We look for the uniaxial strain along x that brings the shortest interatomic distance of AgInTe2 (chalcopyrite) to 2.730 Å (tolerance 0.001 Å), using PBEsol in the unnamed code. Runs are possible only at -3, -2.25, -1.5, -0.75 and 0 %.

The first try uses 0 % and yields 2.745 Å. The value so far is too high. Since stretching a crystal usually moves its atoms apart, the next run uses -1.5 %. It gives 2.730 Å. That is within the tolerance. The search ends after two runs.